# Which of the crystals of space group Fmmm has the wanted degree of spin polarisation near the Fermi level

The task is to pick from 10 crystals of space group Fmmm the one whose degree of spin polarisation near the Fermi level is 47.79 %, to within 3.00 %. Each candidate in turn is calculated with PBEsol, using the unnamed code.

Earlier calculations give the mean nearest-neighbour distance of each candidate:

| candidate | mean nearest-neighbour distance (Å) |
|---|---|
| Fe2Co3Pd3 | 2.591 |
| Al2Co3Au3 | 2.666 |
| Al2Co3Cu3 | 2.487 |
| Fe2Co | 2.416 |
| Al2Co3Ag3 | 2.650 |
| Al2Co3Pt3 | 2.589 |
| NbMnB | 2.288 |
| Fe2Co3Pt3 | 2.603 |
| VMnB | 2.172 |
| FeNi | 2.448 |

A guide for crystals of space group Fmmm: when the mean nearest-neighbour distance is larger, the degree of spin polarisation near the Fermi level is mostly higher. Earlier results show this.

First comes Fe2Co3Pt3, with a result of 52.13 %. The value is too high. Next comes Al2Co3Pt3, whose mean nearest-neighbour distance is smaller, at 2.589 Å. It gives 73.22 %. The result for Al2Co3Pt3 moved away from the target, against the rule of thumb. So mean nearest-neighbour distance is not all that counts. The search goes on. We need to come down, so we choose Fe2Co, whose mean nearest-neighbour distance is smaller, at 2.416 Å. This gives 25.84 %. A linear estimate from the last two points gives a mean nearest-neighbour distance of about 2.496 Å. Of those left, Al2Co3Cu3 comes nearest, with 2.487 Å. It gives 67.40 %. A straight line through the last two results puts the target at a mean nearest-neighbour distance of about 2.453 Å. The closest remaining candidate is FeNi, at 2.448 Å. It gives 48.73 %. That matches the target of 47.79 %. The search ends here.